# Locating the share of Na replaced by K at which NaN3 (C2/m) attains a prescribed mean nearest-neighbour distance

The question here is at which share of Na replaced by K the mean nearest-neighbour distance of NaN3 (C2/m) reaches 1.60 Å, within 0.01 Å, and calculations with PBEsol in VASP are used to answer it. Runs are possible at no settings other than 0, 33.3, 66.7 and 100 %, so the question can be answered only to within the spacing of this set.

The search opens with a run at 66.7 %, which gives 1.57 Å.

As the result is too low and one run is not enough to tell the direction, we try 0 % next, which gives 1.51 Å.

Going the other way, since the last step led away from the target, we try 100 % and obtain 1.60 Å.

The result falls within the tolerance of the target, and the search is complete after three runs.